Finding the biaxial strain in the (001) plane that gives ScInN2 (P-4m2) a target mean nearest-neighbour distance

We look for the biaxial strain in the (001) plane at which ScInN2 (P-4m2) has a mean nearest-neighbour distance of 2.1171 Å, within 0.0004 Å, and run rSCAN calculations in VASP 6.6.1 to find it. For this question, the data set offers runs at -1, -0.5, 0, +0.5 and +1 % and nowhere else.

A first run at 0 % returns 2.1197 Å. Because the value is too high and stretching a crystal usually moves its atoms apart, the search chooses -0.5 % next. That run returns 2.1172 Å. With this result inside the tolerance, the search is complete.